A beginner's guide to choosing among crystals that contain zinc by band gap

Using G0W0@PBEsol in VASP, we calculate the band gap of one candidate at a time, looking among 14 crystals that contain zinc for one that gives 3.9 eV within 0.1 eV. Before these calculations, the crystal structures had been relaxed with a different method, PBEsol.

Here is the mean atomic mass of each candidate, known before the search begins.

\begin{tabular}{lr}
\hline
candidate & mean atomic mass (u) \\
\hline
ZnSO4 (F-43m) & 27 \\
ZnO (P4\_2/mnm) & 41 \\
MgZnCdSe3 (P3m1) & 73 \\
MgZn3O4 (Amm2) & 36 \\
ZnCdSiGeO6 (R3) & 37 \\
Zn3CdSe4 (P3m1) & 78 \\
V2ZnO6 (C2/m) & 29 \\
MgZnO2 (P3m1) & 30 \\
Zn3CdS4 (P3m1) & 55 \\
ZnTe (zinc blende) & 96 \\
Zn3CdO4 (P-43m) & 47 \\
CdZnS2 (P3m1) & 60 \\
CdZnS2 (R3m) & 60 \\
Ba2ZnMoO6 (Fm-3m) & 53 \\
\hline
\end{tabular}

Among crystals that contain zinc, earlier results show that the band gap is mostly smaller when the mean atomic mass is higher. This guides our choice of candidate.

1. The first candidate is ZnSO4, and its band gap comes out as 8.0 eV.
2. Too high. The next candidate should have a higher mean atomic mass, so we take Zn3CdSe4, at 78 u, and get 1.7 eV.
3. Since the value falls short, we look for a lower mean atomic mass. Ba2ZnMoO6 has 53 u, and its result is 3.7 eV.
4. If the mean atomic mass and the result were linked by a straight line, the target would sit at about 50 u. We choose Zn3CdO4, whose mean atomic mass of 47 u is closest, and get 1.1 eV.
5. With Zn3CdO4, the search moved away from the target despite the rule of thumb. The mean atomic mass does not decide everything, and we continue. To bring the value up toward the target, we try V2ZnO6, with a lower mean atomic mass of 29 u. The result is 3.9 eV.

This is within the tolerance of the target, so this crystal is the one we were looking for.